We look for a crystal among 12 crystals of three elements with a transverse speed of sound of 3.8 km/s. A result within 0.1 km/s counts. Each candidate is calculated on its own with vdW-DF-C09 in SIESTA 5.4.2.

For each candidate, the mean atomic mass is known in advance. The values are listed here.

| candidate | structure | mean atomic mass (u) |
|---|---|---|
| PbTiO3 | cubic perovskite | 61 |
| GaBP2 | P3m1 | 36 |
| In2PN | P-4m2 | 69 |
| Cs2HgSe | Heusler | 136 |
| ZnNiBi2 | P-3m1 | 136 |
| Cs2HgTe | Heusler | 149 |
| LiGaSi | half-Heusler | 35 |
| Ba3Al2In2 | Immm | 99 |
| YGaO3 | cubic perovskite | 41 |
| RbTlH2 | P4/mmm | 73 |
| CaSiF6 | Fm-3m | 23 |
| LiMg2Zn | Heusler | 30 |

Among crystals of three elements, a higher mean atomic mass mostly goes with a lower transverse speed of sound. This is known from earlier results. It guided my choice.

Our first candidate is Ba3Al2In2, with a calculated transverse speed of sound of 1.5 km/s. That value is too low. We move to a lower mean atomic mass and take LiMg2Zn, whose mean atomic mass is 30 u. The result is 3.7 km/s. The value is close enough to 3.8 km/s. This crystal is the answer.